Problem: at which biaxial strain in the (0001) plane does the volume per atom of Al3Ni (R-3m) reach 13.36 Å³, within 0.02 Å³? Calculations with LDA in CP2K answer this. Only the following settings are available for calculation: -1.5, -0.75, 0, +0.75 and +1.5 %.

The search begins at +0.75 %, where the value is 13.74 Å³. The value so far is too high. Since stretching a crystal usually gives it more volume, the next run uses 0 %. It gives 13.62 Å³. A straight line through the last two runs reaches the target at about -1.62 %. The nearest available setting is -1.5 %, which gives 13.37 Å³. The deviation from the target 13.36 Å³ is within the tolerance. The search ends here.